Screening crystals of three elements for a target minimum direct gap

To find a minimum direct gap of 1.20 eV within 0.06 eV among 13 crystals of three elements, we calculated the candidates one at a time with SCAN in GPAW. The structures used here come from an earlier relaxation with PBE+D3(BJ). The candidates and their known values of mean atomic mass are listed below.

| candidate | mean atomic mass (u) |
|---|---|
| LiH2N (Pccn) | 5.74 |
| In3Se2S (Cm) | 89.08 |
| WSeS (R3m) | 98.29 |
| Sn3SeS5 (P3m1) | 66.16 |
| Cu2WS4 (I-42m) | 62.74 |
| CdSnO2 (P4mm) | 65.78 |
| Ga2SeS (P-6m2) | 62.62 |
| Al2TeSe (R3m) | 65.13 |
| Mo2SeS3 (P3m1) | 61.18 |
| Zr2Se3S (P-3m1) | 75.24 |
| Al2SeS (P-6m2) | 41.25 |
| ZnSnO2 (P4mm) | 54.02 |
| HfPtS4 (P2/m) | 83.64 |

Since earlier results for crystals of three elements show a higher mean atomic mass mostly going with a smaller minimum direct gap, the search follows that pattern when choosing candidates. The first candidate is Ga2SeS, with a minimum direct gap of 1.35 eV. The result is above the target, so the next candidate should have a higher mean atomic mass. Sn3SeS5, with 66.16 u, comes out at 1.52 eV. Against the rule of thumb, Sn3SeS5 moved the result away from the target. The mean atomic mass clearly isn't the whole story, so the search goes on. Since that is too high, we pick Zr2Se3S, whose mean atomic mass is higher at 75.24 u. Its result is 1.17 eV. So this is the crystal we were looking for.